Here the task was to find, among 10 films with (10-10) faces, a crystal with an ionisation energy of 5.73 eV (tolerance 0.10 eV). We worked through them one by one with PBE calculations in Quantum ESPRESSO 7.5. Earlier calculations had already given us the band gap of all the candidates. They are listed here.

| candidate | crystal structure | film | band gap (eV) |
|---|---|---|---|
| ZnSe(10-10) | – | 10 Å, Se at the surface | 1.6 |
| CdZnS2(10-10) | P6_3mc | 6.9 Å | 1.5 |
| Si(10-10) | R-3 | 6.1 Å, H-capped | 1.5 |
| K2TiF6(10-10) | P-3m1 | 20.2 Å | 4.7 |
| ScAl4N5(10-10) | – | 14 Å, Sc at the surface | 1.6 |
| GaIn5P6(10-10) | P31m | 6.2 Å | 1.2 |
| LiI(10-10) | wurtzite | 11.9 Å | 4.4 |
| ScGa3N4(10-10) | – | 11 Å, Sc at the surface | 1.3 |
| Cd3Te2Se(10-10) | – | 12 Å, Se at the surface | 1.1 |
| LiZnSb(10-10) | P6_3mc | 7.7 Å | 0.3 |

We relied on a trend from earlier results for films with (10-10) faces: a larger band gap mostly came with a higher ionisation energy. We picked Cd3Te2Se(10-10) to start with, and it came out at 5.51 eV. It was too low, so we went for a crystal with a larger band gap. That was ScGa3N4(10-10), at 1.3 eV, and it came out at 3.52 eV. This time the rule of thumb failed. ScGa3N4(10-10) took us further from the target, so the band gap was not all that counted. We kept going. With the result below the target, we chose LiI(10-10), which had a larger band gap at 4.4 eV, and got 6.57 eV. Since the result was above the target, we moved to a smaller band gap and took ZnSe(10-10) (1.6 eV), which gave 5.70 eV. So this was the crystal we had been looking for.